# Searching crystals that contain lutetium for a target mean nearest-neighbour distance

We search 14 crystals that contain lutetium for a mean nearest-neighbour distance of 2.5875 Å, allowing 0.0400 Å. One candidate at a time is calculated with PBEsol in SIESTA. For all candidates, the mean atomic mass is known in advance:

| candidate | mean atomic mass (u) |
|---|---|
| Lu2SnTe (I-42d) | 149.06 |
| Lu2ZnS4 (spinel) | 77.65 |
| LuAlO3 (R3c) | 49.99 |
| KLuS2 (R-3m) | 69.55 |
| LuYO3 (P3m1) | 62.37 |
| Lu2C (R-3m) | 120.65 |
| LuYCu6 (R-3m) | 80.64 |
| Lu2HgS4 (spinel) | 96.97 |
| LuScO3 (P2_1/m) | 53.58 |
| LuH2Cl (P6/mmm) | 53.11 |
| LuYIn6 (P4/mmm) | 119.10 |
| LuVO4 (I4_1/a) | 48.32 |
| LuTiSeO6 (P312) | 44.20 |
| Lu2CdS4 (spinel) | 84.37 |

For crystals that contain lutetium, earlier results link mean atomic mass and mean nearest-neighbour distance: where the mean atomic mass is higher, the mean nearest-neighbour distance is mostly larger. This trend guides the choice.

1. For the first candidate, LuTiSeO6, the result is 1.9888 Å.
2. The result is too low. With a higher mean atomic mass of 96.97 u, Lu2HgS4 is next and gives 2.5898 Å.

This crystal is the one sought, and the search ends.